## Screening crystals of four elements by band gap on the k-point mesh

Target: a band gap on the k-point mesh of 3.22 eV, within 0.10 eV. Candidates: 11 crystals of four elements. I calculate them one by one with PBE+U, in VASP. Zero stands for any gap under 0.1 eV.

Known formation energies of the candidates, from earlier calculations:

```
candidate,structure,formation energy (eV/atom)
Rb2CaCoF6,P4/mmm,-3.186
Ca2CoAsO6,C2/m,-2.317
Ba3Co2Ge4O14,C2,-2.328
RbLi7Co2O6,C2/m,-1.824
BaFe2Si2O8,P-3c1,-2.729
KGdBeF6,P2_1/m,-3.879
NaLiCrF5,P-1,-3.127
Mg2MnGaO5,Ima2,-2.354
PrNbCrO6,C2,-2.972
Ba2VOsO6,P-3m1,-2.546
Cr2InSbO8,C2/c,-1.789
```

My choice follows earlier results for crystals of four elements, in which the band gap on the k-point mesh is mostly smaller where the formation energy is higher. First candidate: RbLi7Co2O6. Result: 2.36 eV. Below target. The next choice is Ca2CoAsO6, with a lower formation energy of −2.317 eV/atom, giving 1.05 eV. The result for Ca2CoAsO6 moved away from the target, against the rule of thumb. So the formation energy is not all that counts. I continue. Since the result lies below the target, we turn to a crystal with a lower formation energy, namely PrNbCrO6 at −2.972 eV/atom. It gives 1.24 eV. Too low a result was obtained, and the next candidate, KGdBeF6, was picked for its lower formation energy of −3.879 eV/atom. Its result is 7.16 eV. The last two results, joined by a straight line, point to a formation energy of about −3.275 eV/atom. I pick Rb2CaCoF6, at −3.186 eV/atom, and get 3.12 eV. This crystal meets the target. Done after five runs.